Tuning the strain along [111] under uniaxial stress to reach a chosen volume per atom in Si3SnC4 (P-43m)

The goal is a volume per atom of 11.90 Å³ for Si3SnC4 (P-43m), within 0.01 Å³. We look for the strain along [111] under uniaxial stress that gives it. The runs use MACE-MPA-0 in MACE. There are runs at -1.6, -0.8, 0, +0.8 and +1.6 %. Those are the only settings we can use.

First try: 0 %. That gives 11.77 Å³.

The value came out too low. What we know is that stretching a crystal usually gives it more volume. So +1.6 % is the sensible next step. It gives 11.90 Å³.

That result falls inside the tolerance. The search ends here, with two runs in total.